Among 11 crystals with the rock-salt structure, I searched for one whose maximum zone-centre phonon frequency without LO shift is 287.83 cm⁻¹ to within 20.00 cm⁻¹. Each candidate was calculated separately with TPSS in VASP.

Earlier calculations provide the mean nearest-neighbour distance for all candidates. I list them here.

```
candidate,mean nearest-neighbour distance (Å)
PbSe,3.10
InN,2.34
ZrN,2.30
HfC,2.32
NbN,2.21
CeS,2.83
HfN,2.26
LaBi,3.32
CeN,2.52
LaSb,3.27
PbS,2.99
```

For crystals with the rock-salt structure, earlier results show that a larger mean nearest-neighbour distance mostly goes with a lower maximum zone-centre phonon frequency without LO shift, and I choose the next candidate on that basis.

Starting candidate: CeN, result 319.84 cm⁻¹.

Since the value exceeds the target, I took CeS, whose mean nearest-neighbour distance is larger at 2.83 Å. The result was 287.51 cm⁻¹.

With this result inside the tolerance, I have found the crystal, after two runs.